### Selection among single layers by electron affinity

This section searches 11 single layers for an electron affinity of 4.18 eV within 0.06 eV, calculating one candidate at a time with PBE in PySCF. Structural relaxation preceded the calculations and was carried out with PBE+D3(BJ).

Values of the band gap are available for every candidate from prior calculations. They are given in the table.

| candidate | band gap (eV) |
|---|---|
| CaPb3I8 | 2.81 |
| SnS2 | 1.56 |
| WMoS4 | 1.81 |
| InTe | 1.61 |
| Hf3SeS5 | 1.20 |
| MoSe2 | 1.56 |
| PtSe2 | 1.43 |
| WSe2 | 1.68 |
| MoS2 | 1.80 |
| BiSbTe2Se | 0.80 |
| Au2WS4 | 1.21 |

For single layers, previous calculations indicate that the electron affinity is mostly smaller where the band gap is larger. The candidates are selected on this basis.

1. The search begins with InTe. Its electron affinity is 3.86 eV.
2. The result falls short of the target. The next candidate is therefore PtSe2, whose band gap is smaller at 1.43 eV. Its result is 4.16 eV.

This is the crystal that was looked for, and the search stops here.